Which thickness of a film with (11-20) faces gives KBrO3 (R3m) the wanted electron affinity?

The aim is an electron affinity of 2.02 eV for KBrO3 (R3m), within 0.03 eV, by changing the thickness of a film with (11-20) faces. Each setting was calculated with HSEsol, using VASP. Before these calculations, the structures were relaxed with PBEsol, which is a different method from the one used for the values here. Keep in mind that we can only run the calculations at 5.9, 8.9, 11.8 and 14.8 Å, so the answer has to be one of those settings.

At 11.8 Å, the starting point, the result is 2.13 eV.
The value is too high, but a single run cannot show which way the setting should change. A second run at 5.9 Å gives 1.71 eV.
With the target somewhere between 5.9 Å and 11.8 Å, the obvious next setting is 8.9 Å. The result is 2.03 eV.
This is close enough to the target of 2.02 eV, and the search ends after three runs.

Here are the same runs again as a table, in the order they were done.

\begin{tabular}{lr}
\hline
thickness (Å) & electron affinity (eV) \\
\hline
11.8 & 2.13 \\
5.9 & 1.71 \\
8.9 & 2.03 \\
\hline
\end{tabular}